Using PBEsol in Quantum ESPRESSO 7.5, we calculate the static permittivity of one candidate at a time, looking among 11 crystals that contain sodium for one that gives 4.4 within 0.4. Before we start, it helps to look at the band gap of each candidate, which is known from earlier calculations.

| candidate | structure | band gap (eV) |
|---|---|---|
| Na3LiBr4 | P-43m | 4.2 |
| KNaSe | Pnma | 2.1 |
| Na2HCl | R-3m | 3.9 |
| NaLi2Sb | Heusler | 0.7 |
| NaHF2 | R-3m | 6.9 |
| NaO | P6_3/mmc | 1.8 |
| Na3PS4 | I-43m | 2.1 |
| Na2SnAs2S6 | P-3 | 0.9 |
| NaLi5P2 | P3m1 | 0.8 |
| NaCu3O2 | R-3m | 1.3 |
| Na4BrCl3 | Pm-3m | 4.7 |

Among crystals that contain sodium, earlier results show that the static permittivity is mostly lower when the band gap is larger. This guides our choice of candidate. First up is NaLi2Sb, for which we obtain 16.2. Too high. The next candidate should have a larger band gap, so we take Na4BrCl3, at 4.7 eV, and get 6.5. We are above the target, so we go to NaHF2, whose band gap of 6.9 eV is larger. This gives 4.3. This lies within the tolerance, so the search ends with this crystal.